Which of 10 crystals that contain yttrium has a formation energy of -0.58 eV/atom, within 0.10 eV/atom? To find out, we calculate the formation energy with MACE-MPA-0 in MACE for one candidate after another. For each candidate, the volume per atom from earlier calculations is as follows.

| candidate | structure | volume per atom (Å³) |
|---|---|---|
| YAl4GaN6 | C2 | 9.8 |
| YOs4P12 | Im-3 | 15.5 |
| YIn3O6 | R3 | 13.7 |
| YScBi2O6 | R3 | 15.2 |
| LaYGa2O6 | P4/mmm | 11.7 |
| Y4InN5 | R-3m | 14.5 |
| YZr2Ti | P3m1 | 23.6 |
| CeYO3 | P3m1 | 14.7 |
| YRe2SiC | Cmcm | 15.7 |
| Y2Ta2O9 | C2/m | 14.1 |

We rely on a trend seen in earlier results for crystals that contain yttrium. Those with a larger volume per atom mostly have a higher formation energy.

The search begins with CeYO3, and the result is -3.54 eV/atom. Too low. Moving to a larger volume per atom, the search takes YRe2SiC, at 15.7 Å³, which returns -0.50 eV/atom. This crystal is the one the search was for. It took two runs to find it.